A wanted defect formation energy among point defects in crystals that contain platinum: work so far

This search covers 13 point defects in crystals that contain platinum. The target is a defect formation energy of 4.521 eV, with a tolerance of 0.100 eV, and I calculate the candidates singly with PBE in CP2K. I start from earlier calculations, which give the outward shift of the neighbours for every candidate:

```json
[
  {"candidate": "PtSe2", "crystal structure": "–", "defect": "Pt-on-Se antisite, sheet, cell of 36 atoms", "mean outward shift of neighbours (Å)": 0.01},
  {"candidate": "SrPtAs", "crystal structure": "P6_3/mmc", "defect": "Pt vacancy, cell of 23 atoms", "mean outward shift of neighbours (Å)": 0.05},
  {"candidate": "K2PtC2", "crystal structure": "P-3m1", "defect": "Pt vacancy, cell of 29 atoms", "mean outward shift of neighbours (Å)": 0.00},
  {"candidate": "KPt2Se3", "crystal structure": "R-3m", "defect": "Se vacancy, cell of 23 atoms", "mean outward shift of neighbours (Å)": -0.16},
  {"candidate": "ZrPtSi", "crystal structure": "Pnma", "defect": "Si vacancy, cell of 23 atoms", "mean outward shift of neighbours (Å)": -0.06},
  {"candidate": "BaPtSb", "crystal structure": "P-6m2", "defect": "Sb vacancy, cell of 23 atoms", "mean outward shift of neighbours (Å)": 0.18},
  {"candidate": "PtS", "crystal structure": "P4_2/mmc", "defect": "S-on-Pt antisite, −0.75% biaxial strain in the (001) plane, cell of 32 atoms", "mean outward shift of neighbours (Å)": 0.03},
  {"candidate": "PdPtS4", "crystal structure": "–", "defect": "Pt vacancy, sheet, cell of 35 atoms", "mean outward shift of neighbours (Å)": -0.35},
  {"candidate": "Pt2TeSe3", "crystal structure": "–", "defect": "Se vacancy (site 2 of 3), sheet, cell of 23 atoms", "mean outward shift of neighbours (Å)": 0.31},
  {"candidate": "PdPtBiSb", "crystal structure": "P3m1", "defect": "Sb vacancy, cell of 35 atoms", "mean outward shift of neighbours (Å)": 0.17},
  {"candidate": "PtTe2", "crystal structure": "CdI2 type", "defect": "Te vacancy, cell of 26 atoms", "mean outward shift of neighbours (Å)": 0.06},
  {"candidate": "YPtBi", "crystal structure": "half-Heusler", "defect": "Pt-on-Y antisite, cell of 24 atoms", "mean outward shift of neighbours (Å)": -0.08},
  {"candidate": "NaPt2", "crystal structure": "cubic Laves", "defect": "Na vacancy, cell of 23 atoms", "mean outward shift of neighbours (Å)": -0.03}
]
```

Among point defects in crystals that contain platinum, earlier results show that a larger outward shift of the neighbours mostly goes with a lower defect formation energy. I let this guide which candidate to try.

Starting with the Na vacancy in NaPt2, I get 1.418 eV for the defect formation energy. Since the result is too low, I moved to the Pt vacancy in PdPtS4, whose outward shift of the neighbours is smaller at -0.35 Å. The result is 4.570 eV. I therefore ended the search here, since this is the crystal I set out to find.